Exercise: at which pressure does the mean nearest-neighbour distance of Ta2MoO8 (Cmm2) reach 1.860 Å, within 0.002 Å? We answer this with r2SCAN calculations in VASP 6.6.1. Consider only 0, 5, 10 and 15 GPa, since runs at any other setting are not possible here.

A first calculation at 10 GPa gives 1.864 Å. The value so far is too high. Since pressure usually brings the atoms closer together, the next setting is 15 GPa. It gives 1.854 Å. No available setting meets the tolerance. The target 1.860 Å falls between the results for 10 GPa and 15 GPa, which are adjacent settings. The closest result is 1.864 Å, at 10 GPa. A straight line between the two results gives about 12.0 GPa for the target.